Among 10 crystals that contain gallium, a crystal with a bulk modulus of 122 GPa, to within 6 GPa, was sought. Candidates were calculated one after another with PET-OMat-S, using UPET 0.3.1. Previously calculated values of the volume per atom for the candidates were as follows.

| candidate | structure | volume per atom (Å³) |
|---|---|---|
| Na2AlGaS4 | I-4 | 23.41 |
| Ti3GaN4 | Pm-3m | 9.75 |
| Ga4TeSeS2 | Pm | 27.07 |
| LaGa3 | Cu3Au type | 22.45 |
| GaIn4As3P2 | R3m | 27.23 |
| Al2Ga3In3As8 | Pm | 25.81 |
| Al3Ga3Sb4As2 | Pm | 27.97 |
| Sc4GaN5 | R-3m | 11.19 |
| ScAlGa2N4 | P-42m | 12.20 |
| Ga4As3 | R-3m | 19.99 |

In earlier results for crystals that contain gallium, crystals whose volume per atom was larger mostly had a lower bulk modulus. Candidates were chosen with this in mind.

1. The first candidate was Ga4TeSeS2, whose bulk modulus came out as 31 GPa.
2. The value lay below the target, so the search moved to a smaller volume per atom. For Ga4As3, with 19.99 Å³, the calculation gave 53 GPa.
3. To raise the result, a candidate with a smaller volume per atom was selected, namely ScAlGa2N4 (12.20 Å³). It gave 160 GPa.

The search ended without a match. The results so far, together with the rule that guided the search, placed the volume per atom of the wanted crystal between 12.20 Å³ and 19.99 Å³, but none of the untried candidates had a volume per atom in that range. The closest result was that of ScAlGa2N4, at 160 GPa.